### Crystals of space group Pna2_1 screened for a prescribed mean nearest-neighbour distance

The aim is to identify which of 11 crystals of space group Pna2_1 has a mean nearest-neighbour distance of 2.312 Å within 0.020 Å. Candidates are calculated one after another with MACE-MPA-0 in MACE.

For all candidates, the mean atomic mass is available in advance, as listed below.

| candidate | mean atomic mass (u) |
|---|---|
| MgSiN2 | 20.10 |
| Sc2O3 | 27.58 |
| MgSiAs2 | 50.56 |
| CdP2 | 58.12 |
| MgSnN2 | 42.76 |
| CsAlSiO4 | 36.00 |
| MgSiSb2 | 73.98 |
| MgZnO2 | 30.42 |
| RbAlO2 | 36.11 |
| MgSiP2 | 28.58 |
| SbO2 | 51.25 |

In earlier results for crystals of space group Pna2_1, the mean nearest-neighbour distance is mostly larger when the mean atomic mass is higher. The selection of candidates is based on this.

1. For Sc2O3, the first candidate, the calculated mean nearest-neighbour distance is 2.027 Å.
2. The last result falls short of the target. A candidate with a higher mean atomic mass is therefore calculated: MgSnN2 (42.76 u), which yields 2.091 Å.
3. A higher mean atomic mass is sought in the next candidate because the last result lies below the target. This leads to CdP2, with 58.12 u, which gives 2.304 Å.

The search ends here, since this crystal reaches the target of 2.312 Å within the tolerance after three runs.